The question addressed here is what pressure gives NiPtAsI (P3m1) a lattice parameter c of 6.1793 Å, allowing a deviation of 0.0300 Å. It is answered by calculations with PBE in VASP 6.6.1. Results can be obtained at 0, 2, 4, 6 and 8 GPa, but not at intermediate or further settings.

Starting at 0 GPa, the calculation returns 6.3555 Å. The result up to this point is too high. Given that pressure usually shortens the lattice parameters, the setting 2 GPa is taken next, and it gives 6.2546 Å.

According to a straight line through the last two values, the target should be met at roughly 3.5 GPa. The run at 4 GPa, the nearest setting available, gives 6.1722 Å. This value meets the target within the tolerance, and the search is therefore complete.